A target minimum direct gap among crystals of space group R3

The aim is to find, among 11 crystals of space group R3, one with a minimum direct gap of 1.752 eV, within 0.100 eV. Candidates are calculated one after another with rSCAN in GPAW 26.7.0. The structures come from an earlier relaxation with PBE. The mean atomic mass of every candidate is known beforehand:

| candidate | mean atomic mass (u) |
|---|---|
| AlBi3O6 | 75.0 |
| AlIn3O6 | 46.7 |
| ScIn3O6 | 48.5 |
| AlGa2InO6 | 37.7 |
| Sc3AlO6 | 25.8 |
| GaIn3O6 | 51.0 |
| ScAl2GaO6 | 26.5 |
| KLiTa2O6 | 50.4 |
| AlGa3O6 | 33.2 |
| Li2TaNbS6 | 48.0 |
| Al2GaInO6 | 33.5 |

Among crystals of space group R3, a higher mean atomic mass mostly goes with a smaller minimum direct gap, according to earlier results. The search uses this as a guide.

1. The first calculation, for AlGa2InO6, gives 3.133 eV.
2. The value lies above the target, so the next candidate needs a higher mean atomic mass. GaIn3O6, with 51.0 u, gives 1.802 eV.

This crystal is the one that was looked for, and the search ends after two runs.